### Screening crystals of three elements for a target density of states near the Fermi level

The question addressed here is which of 9 crystals of three elements has a density of states near the Fermi level of 1.03 states/eV per atom, within 0.01 states/eV per atom. The density of states near the Fermi level is calculated with LDA (VWN)+SOC in FLEUR, one candidate at a time. All values refer to crystal structures that had been relaxed with r2SCAN in an earlier step.

The table below lists the candidates together with their mean atomic masses, which are already known.

| candidate | mean atomic mass (u) |
|---|---|
| CuRuMo2 (Cmmm) | 89 |
| Ta2CuRu (Cmmm) | 132 |
| Y3Mg2Sn (P-3m1) | 72 |
| V2RuMo (Heusler) | 75 |
| Y3Mg2Al (P-3m1) | 57 |
| Y3Mg2Zn (P-3m1) | 63 |
| Y3Mg2In (P-3m1) | 72 |
| Nb2CuRu (Cmmm) | 88 |
| Ti2CuRu (P4/mmm) | 65 |

Among crystals of three elements, a higher mean atomic mass has mostly gone with a lower density of states near the Fermi level in earlier results, and the search makes use of this. For Ta2CuRu, the first candidate, the calculated density of states near the Fermi level is 0.75 states/eV per atom. This is too low, so a crystal with a lower mean atomic mass is taken next: CuRuMo2, whose mean atomic mass is 89 u. It gives 0.70 states/eV per atom. The result for CuRuMo2 moved away from the target, contrary to the rule of thumb, so the mean atomic mass is evidently not the only factor. The search continues. With the value too low, Y3Mg2Al is chosen next for its lower mean atomic mass of 57 u. Its result is 1.03 states/eV per atom. The result matches the target of 1.03 states/eV per atom, so this is the crystal that was looked for.